# Target lattice parameter c of Y (hcp) and the pressure that yields it

Calculations with PBEsol in VASP determine at which pressure the lattice parameter c of Y (hcp) comes to 5.5437 Å within 0.0070 Å. The available settings are limited to 0, 1, 2 and 4 GPa.

The search begins at 2 GPa, which gives 5.5230 Å. The current value is too low. Since pressure usually shortens the lattice parameters, the next run uses 0 GPa and gives 5.5922 Å. A straight line through the last two runs reaches the target at about 1.4 GPa. The nearest available setting is 1 GPa, which gives 5.5560 Å. No setting meets the tolerance. The target of 5.5437 Å lies between the results for 1 GPa and 2 GPa, which are neighbouring settings, but neither result falls within the tolerance. The closer of the two is 1 GPa, with 5.5560 Å. A linear interpolation between the two results reaches the target at about 1.4 GPa.

All runs from the procedure above appear in the following table in the order we carried them out.

<table>
<tr><th>pressure (GPa)</th><th>c (Å)</th></tr>
<tr><td>2</td><td>5.5230</td></tr>
<tr><td>0</td><td>5.5922</td></tr>
<tr><td>1</td><td>5.5560</td></tr>
</table>